**A search over crystals that contain neodymium for a chosen value of net spin moment per atom**

We have 9 crystals that contain neodymium and want one with a net spin moment per atom of 1.85 μB, allowing 0.04 μB. Calculations with r2SCAN in VASP are made for one candidate at a time. Below is the density of states near the Fermi level of each candidate, taken from earlier calculations.

```
candidate         structure  DOS within 0.2 eV of the Fermi level (states/eV per atom)
LiNdHg2             Heusler                                                        1.9
NdGaO3     cubic perovskite                                                        1.5
NdSe              rock salt                                                        1.7
NdZn2Si2             I4/mmm                                                        0.8
Nd2CuO4              I4/mmm                                                        1.2
NdTe              rock salt                                                        2.1
Nd2NiO4              I4/mmm                                                        1.4
Nd2O3                 P-3m1                                                        1.8
NaNdMgHg              F-43m                                                        1.8
```

To choose the next candidate, we use a trend seen in earlier results for crystals that contain neodymium: where the density of states near the Fermi level is higher, the net spin moment per atom is mostly larger as well.

First we calculate LiNdHg2 and find 1.03 μB. This is too low, so we turn to a crystal with a higher density of states near the Fermi level: NdTe, whose density of states near the Fermi level is 2.1 states/eV per atom. It gives 1.84 μB. This crystal meets the requirement, which completes the search.